Finding the strain along [0001] under uniaxial stress at which K2PdC2 (P-3m1) reaches a given minimum direct gap

We want to find the strain along [0001] under uniaxial stress that brings the minimum direct gap of K2PdC2 (P-3m1) to 1.59 eV, with a tolerance of 0.01 eV, using rSCAN calculations in GPAW. We are restricted to the settings -1.2, 0, +1.2 and +2.4 %, and no other runs can be performed.

We begin at +1.2 % and obtain 1.66 eV. This is too high, and a single run does not tell us which way to go, so we make a second run at +2.4 %. It gives 1.73 eV.

Drawing a straight line through the last two results, we expect the target near 0.0 %. We therefore run at 0 %, the closest setting available, and obtain 1.58 eV. The result lies within the tolerance, and the search for 1.59 eV is complete after three runs.